Finding a target elastic constant C33 within crystals that contain vanadium

Here I try to find, out of 12 crystals that contain vanadium, one whose elastic constant C33 is 365 GPa within 10 GPa. Each candidate is calculated separately with r2SCAN in the unnamed plane-wave code.

For each candidate, the formation energy is available from earlier calculations:

| candidate | formation energy (eV/atom) |
|---|---|
| ZrTiVN3 (P3m1) | -1.619 |
| V7Mn (I4/mmm) | -0.037 |
| Ta2V2Si4As3P (I4mm) | -0.503 |
| V7Cu (I4/mmm) | 0.040 |
| HfV3N4 (P4/mmm) | -1.276 |
| VO2 (rutile) | -2.625 |
| VAg3 (P4/mmm) | 0.153 |
| VAu3 (P4/mmm) | -0.137 |
| Hf2VCN2 (P3m1) | -1.422 |
| NbVC (P3m1) | -0.547 |
| TaVWC2 (R3m) | -0.449 |
| TaVMoP3 (P3m1) | -0.851 |

For crystals that contain vanadium, a higher formation energy has mostly gone with a lower elastic constant C33 in earlier results, and this guided my choice. For VO2, the first candidate, I get 486 GPa. Since the value is above the target, I choose ZrTiVN3, whose formation energy is higher at -1.619 eV/atom. Its result is 477 GPa. Too high, so next comes TaVMoP3 with a higher formation energy of -0.851 eV/atom, giving 429 GPa. That is too high, so I take a crystal with a higher formation energy next: Ta2V2Si4As3P, with -0.503 eV/atom. It gives 366 GPa. This is the crystal I was looking for.